The search is for a crystal among 12 crystals of four elements whose shear modulus is 12.6 GPa within 3.0 GPa. Calculations with PBE in the unnamed plane-wave code are done for one candidate at a time. From earlier calculations, volume per atom is available for every candidate and is given in the table below.

```json
[
  {"candidate": "LaScSi2O7 (C2)", "volume per atom (Å³)": 13.06},
  {"candidate": "ZnCdSn2O6 (R3)", "volume per atom (Å³)": 12.68},
  {"candidate": "ScZn2Ga3O8 (R-3m)", "volume per atom (Å³)": 11.13},
  {"candidate": "Sr2ZrMnO6 (P4/mmm)", "volume per atom (Å³)": 12.81},
  {"candidate": "AlGaAg2Se4 (I-4)", "volume per atom (Å³)": 25.50},
  {"candidate": "Sn4TeSe2S5 (Cm)", "volume per atom (Å³)": 26.62},
  {"candidate": "LuGaIn2O6 (P-6m2)", "volume per atom (Å³)": 13.25},
  {"candidate": "Na4MgTe2Br2 (I4/mmm)", "volume per atom (Å³)": 28.20},
  {"candidate": "GaIn3As2P2 (Fmm2)", "volume per atom (Å³)": 26.42},
  {"candidate": "BaSr2Ti3O9 (P-3m1)", "volume per atom (Å³)": 12.47},
  {"candidate": "ScGaAu2S4 (P-3m1)", "volume per atom (Å³)": 22.01},
  {"candidate": "YCd4AsO4 (P4/mmm)", "volume per atom (Å³)": 17.40}
]
```

For crystals of four elements, earlier results show that a larger volume per atom mostly goes with a lower shear modulus. This was used to guide the choice.

A first calculation for ScZn2Ga3O8 yields 72.4 GPa. This is too high, so a crystal with a larger volume per atom is taken next: AlGaAg2Se4, with a volume per atom of 25.50 Å³. It gives 17.8 GPa. A linear estimate from the last two results places the target near a volume per atom of 26.87 Å³. The closest remaining candidate is Sn4TeSe2S5, at 26.62 Å³, which gives 19.9 GPa. Contrary to the rule of thumb, Sn4TeSe2S5 moved the result away from the target. Volume per atom alone does not decide the outcome, and the search goes on. As the result is above the target, Na4MgTe2Br2 was chosen next for its larger volume per atom (28.20 Å³). This gives 13.4 GPa. This crystal is thus the one that was sought, found after four runs.